# Finding the strain along [110] under uniaxial stress that gives SiO2 (P2_13) a chosen band gap

The task here is to find the strain along [110] under uniaxial stress at which the band gap of SiO2 (P2_13) comes to 5.602 eV, within 0.006 eV. We answer it by calculation with PBEsol in GPAW. For this question the available settings are -2.4, -1.2, 0, +1.2 and +2.4 %, and the answer must be drawn from among them.

The first run, at 0 %, gives 5.705 eV. Since the value is too high and a single run gives no direction, a further run follows at -2.4 %. It gives 5.721 eV. The last step went the wrong way, so the next run is made on the other side, at +2.4 %. It gives 5.606 eV. With this result inside the tolerance, the search is complete. It took three runs.